**Selecting among crystals of space group Cm by density**

This section follows a search through 15 crystals of space group Cm for a density of 6.737 g/cm³, with a tolerance of 0.090 g/cm³, where each candidate was calculated in turn with PBEsol in VASP 6.6.1.

Each candidate's mean atomic mass, available before the search, appears in the table below.

```
candidate       mean atomic mass (u)
CsPTeH2O3                      42.69
Al2Co4SiGe3                    53.57
Ga3SbAs2                       80.13
Zn3AlGa2In3O12                 42.81
Au4Pb2SbAs3                   154.88
Ge9Pb                          86.09
MgZnCd4O6                      52.94
YAl4Ga3N8                      32.38
TiSn3TeSe3S4                   74.73
In3SbAs2                      102.68
GdAl2GaO6                      37.69
Hf4Se3S5                       92.60
Lu2NbAlO7                      52.89
In2B4P3N3                      33.99
Al2GaAu3S6                     75.58
```

Among crystals of space group Cm, a higher mean atomic mass has mostly gone along with a higher density in earlier results, which served as a guide in this search.

The first candidate is Ga3SbAs2, whose density comes out as 5.424 g/cm³. The value is too low, which points to a crystal with a higher mean atomic mass, and Hf4Se3S5, whose mean atomic mass is 92.60 u, yields 6.682 g/cm³. The value is close enough to 6.737 g/cm³ to identify this crystal as the one sought, after two runs.